This search targets a volume per atom of 12.096 Å³ (within 0.060 Å³) for InAlN2 (P3m1), varying the pressure. All runs use PBEsol in VASP 6.6.1. Runs can be performed at 0, 5, 10, 15 and 20 GPa, but not at any intermediate setting.

At 0 GPa, the first result is 12.903 Å³. The result so far is too high. Since pressure lowers the volume per atom, we move to 10 GPa, which gives 12.209 Å³. We moved in the right direction but fell short, and try 15 GPa next. It gives 11.922 Å³. No available setting meets the tolerance. The neighbours 10 GPa and 15 GPa bracket the target of 12.096 Å³, and 10 GPa comes closest at 12.209 Å³. Linear interpolation puts the target near 12.0 GPa.